We sought the thickness of a film with (001) faces at which the mean nearest-neighbour distance of InBi (P4/nmm) reaches 3.0521 Å to within 0.0020 Å, using PET-OMAD-S calculations in UPET 0.3.1. Runs are available at 4.9, 9.7, 14.6 and 19.5 Å and at no other settings.

The first calculation, at 14.6 Å, gave 3.0722 Å. As this exceeds the target and the direction of change was not yet known, we performed a further calculation at 19.5 Å, which yielded 3.0848 Å. The last step moved in the wrong direction, so the next calculation was made on the other side, at 4.9 Å. It gave 3.0494 Å. As the target lies between the values at 4.9 Å and 14.6 Å, a calculation at 9.7 Å followed. This gave 3.0535 Å. With this value inside the tolerance, the search was concluded.